### Which of the crystals of space group Pmm2 that contain oxygen comes closest to the wanted minimum direct gap

Among 12 crystals of space group Pmm2 that contain oxygen, one is sought whose minimum direct gap equals 2.632 eV to within 0.100 eV. Candidates are calculated one by one with PBE in SIESTA. The table lists the formation energy of each candidate, taken from earlier calculations.

| candidate | formation energy (eV/atom) |
|---|---|
| Ta2O5 | -2.820 |
| Ba2ZrTiO6 | -3.401 |
| RbYSeO | -2.101 |
| BaZr2SnO6 | -3.032 |
| Zr2HfGeO8 | -2.845 |
| BaHf2PbO6 | -3.104 |
| ZrTiPb2O6 | -2.535 |
| BaZrHfPbO6 | -3.073 |
| KLaZr2O6 | -3.372 |
| ZrHf2TiO8 | -3.349 |
| Ba2In2O5 | -2.082 |
| CsYSO | -2.176 |

In earlier results for crystals of space group Pmm2 that contain oxygen, the formation energy and the minimum direct gap mostly move in opposite directions: a higher formation energy comes with a smaller minimum direct gap. The search uses this.

BaHf2PbO6 is calculated first and gives a minimum direct gap of 3.509 eV. The value lies above the target. Next comes Ta2O5, which has a higher formation energy, namely -2.820 eV/atom, and gives 2.595 eV. This is the crystal sought. The search ends after two runs.